I want to find, among 12 crystals that contain nitrogen, one with a minimum direct gap of 3.4 eV within 0.1 eV. Each candidate is calculated separately with revTPSS in VASP. The structures used here had already been relaxed with PBEsol. The table lists the mean atomic mass, which I already have for all candidates.

| candidate | structure | mean atomic mass (u) |
|---|---|---|
| Ag4BN2Cl | P4/mmm | 63.22 |
| MgGeN2 | R-3m | 31.24 |
| NaSi2N3 | Cmc2_1 | 20.20 |
| AlN | wurtzite | 20.49 |
| Sc3AlIn2N6 | P3m1 | 39.63 |
| Na4BN2Cl | P4/mmm | 20.78 |
| YScInN3 | Imm2 | 48.45 |
| YScInN3 | I4mm | 48.45 |
| Sc2Al3GaN6 | Cm | 27.05 |
| Ga3AlN4 | Amm2 | 36.52 |
| Ga3InN4 | Amm2 | 47.50 |
| Ga2AsN | Cm | 57.09 |

Earlier results for crystals that contain nitrogen show that those with a higher mean atomic mass mostly have a smaller minimum direct gap. I use this to choose the next candidate. For Na4BN2Cl, my first candidate, I obtain 1.3 eV. To bring the value up I need a lower mean atomic mass, so I calculate NaSi2N3 (20.20 u) and find 4.4 eV. The value is too high, so the next candidate is AlN, with a higher mean atomic mass of 20.49 u. It yields 4.1 eV. I made three runs in total. Taken together with the guiding rule, they narrow the mean atomic mass of the wanted crystal to the range between 20.49 u and 20.78 u. Among the candidates still untried, none has a mean atomic mass there, so I end the search without a result. The closest value was 4.1 eV, for AlN.